Using VASP with PBEsol, we search for the strain along [010] under uniaxial stress at which the volume per atom of TaNbO5 (P2/m) comes to 17.10 Å³ within 0.03 Å³. The calculations are limited to a fixed set of settings, namely -2.25, -1.5, -0.75 and 0 %.

We start at 0 %, which gives 17.30 Å³.

So far the value is too high. Since stretching a crystal usually gives it more volume, the next run moves to the side that this points to, with -1.5 %, and gives 16.90 Å³.

From a linear estimate based on the last two runs, the target lies at about -0.75 %. Running at -0.75 %, the nearest available setting, yields 17.09 Å³.

Since this lies within the tolerance, no further runs are needed.